### Matching a chosen minimum direct gap within crystals that contain indium

The question is which of 13 crystals that contain indium has a minimum direct gap of 1.1 eV, to within 0.1 eV. The minimum direct gap is calculated for one candidate at a time with r2SCAN+D3(BJ) in VASP. Earlier calculations give the following values of formation energy for the candidates.

| candidate | structure | formation energy (eV/atom) |
|---|---|---|
| Ga2InTeSe2 | Cm | −0.5588 |
| In2TeSe | P6_3mc | −0.5369 |
| GaInS2 | P3m1 | −0.7486 |
| In3TeSeS | Cm | −0.5976 |
| InTe | P6_3/mmc | −0.4492 |
| GaInS2 | P-6m2 | −0.7573 |
| Ga7InTe3Se5 | P3m1 | −0.5342 |
| Ga3InSe4 | P2_1/m | −0.6581 |
| In2Se3 | R-3m | −0.6620 |
| Al3In2Sb5 | R3m | −0.1992 |
| GaInTeSe | P-3m1 | −0.4722 |
| GaInS2 | P6_3mc | −0.7488 |
| GaIn5Te3Se3 | Cm | −0.5376 |

Among crystals that contain indium, a higher formation energy has mostly gone with a smaller minimum direct gap in earlier results. The search uses this as a guide.

First up is GaInS2 (P6_3mc), which gives 1.5 eV. That is too high, so a crystal with a higher formation energy is next: In3TeSeS, whose formation energy is −0.5976 eV/atom. It gives 0.9 eV. A straight line through the last two results puts the target at a formation energy of about −0.6480 eV/atom. Of those left, Ga3InSe4 (−0.6581 eV/atom) is nearest, and it gives 1.2 eV. That is the one. Three runs in all.